The question is which of 14 crystals that contain tellurium has a density of 5.6 g/cm³, within 0.2 g/cm³. The density is calculated with LDA in GPAW, for one candidate at a time.

For each candidate, the known mean atomic mass is listed below.

```
candidate,mean atomic mass (u)
MgHgTe2 (P-4m2),120.02
Zn2HgTe2Se (I-4m2),110.92
IrSbTe (P2_13),147.19
GeBi2Te4 (I-4m2),143.00
ZnIn2Te4 (I-4),115.06
K2Te (antifluorite),68.60
Ga4TeSe2S (Cm),74.56
Cd2TeS (P-4m2),96.12
AlCuTe2 (P3m1),86.43
VTe2 (CdI2 type),102.05
Al4TeSeS2 (P3m1),47.33
Zr2Te2SeS (P3m1),91.45
InTlTe2 (I4/mcm),143.60
GaAuTeSe (I2_12_12_1),118.32
```

For crystals that contain tellurium, a higher mean atomic mass mostly goes with a higher density. The search uses this as a guide.

1. First, ZnIn2Te4 is calculated. The result is 6.1 g/cm³.
2. The value is too high. So the search moves to a lower mean atomic mass. The next candidate is Zn2HgTe2Se (110.92 u), which gives 6.9 g/cm³.
3. The result for Zn2HgTe2Se moved away from the target. This goes against the rule of thumb. So the mean atomic mass is not all that counts. The search goes on. Since the value is too high, we pick Zr2Te2SeS with its lower mean atomic mass (91.45 u) and obtain 6.0 g/cm³.
4. On a straight line through the last two points, the target lies at a mean atomic mass of about 82.80 u. AlCuTe2, with 86.43 u, is nearest among those left. Its result is 5.5 g/cm³.

This crystal is the one sought. The search took four runs.